The question was which of 15 crystals that contain oxygen has a volume per atom of 14.567 Å³, within 0.500 Å³. We calculated the volume per atom for one candidate at a time with PBEsol in VASP.

Each candidate's mean atomic mass was available before the search:

| candidate | structure | mean atomic mass (u) |
|---|---|---|
| MgSnO3 | cubic perovskite | 38.2 |
| ZnSnO2 | Pm | 54.0 |
| BaCaSO | Cmcm | 56.4 |
| Sr3MgO4 | Pm-3m | 43.9 |
| ZrSb2O | Cmmm | 87.7 |
| ZrHfTi2O8 | Cmmm | 41.1 |
| Ba3HfPb2O9 | Amm2 | 76.6 |
| ZrHf2SiO8 | C222 | 50.4 |
| SrSnCO | P3m1 | 58.6 |
| CsMoO3 | cubic perovskite | 55.4 |
| MgZn2Cd2O5 | Cm | 46.0 |
| ZrTiSn2O6 | P4mm | 47.3 |
| Zn4SiSnO8 | C2/m | 38.3 |
| MoTeO6 | P6/mmm | 39.9 |
| Mg2Cd2SiGeO8 | Imm2 | 35.9 |

Earlier results had shown that, for crystals that contain oxygen, the mean atomic mass and volume per atom mostly rise together, a higher mean atomic mass going with a larger volume per atom. This informed the choice.

First calculated was ZrSb2O, with a volume per atom of 23.559 Å³. This was too high, so a crystal with a lower mean atomic mass came next: ZnSnO2, whose mean atomic mass is 54.0 u. It gave 14.882 Å³. The result was within the tolerance, and the search ended with this crystal.